We look for a crystal with an elastic constant C12 of 217.8 GPa, within 5.0 GPa. There are 11 crystals of space group R-3m to choose from. Each candidate is calculated on its own, with PET-OMat-S in UPET 0.3.1.

Earlier calculations provide one more number per candidate, the mean nearest-neighbour distance. See the table.

| candidate | mean nearest-neighbour distance (Å) |
|---|---|
| Al2Cu3Ru3 | 2.4962 |
| Sn5Se4S | 2.9990 |
| LaSm | 3.6668 |
| LaLuH6 | 2.2081 |
| La4Se3 | 3.0345 |
| Ta2Nb3N5 | 2.2012 |
| Mo2SiC | 2.2650 |
| Ga2TeN | 2.4839 |
| Co3Cu3Sn2 | 2.5577 |
| MnCo2Ni2 | 2.4803 |
| MnFe2CoNi12 | 2.4822 |

Earlier results for crystals of space group R-3m show a pattern. Those with a larger mean nearest-neighbour distance mostly have a lower elastic constant C12. This guides our choice.

1. The first candidate is Co3Cu3Sn2. The calculation gives 136.4 GPa.
2. This falls short. We try Ta2Nb3N5, with a smaller mean nearest-neighbour distance of 2.2012 Å. It gives 216.6 GPa.

This is the crystal we were looking for.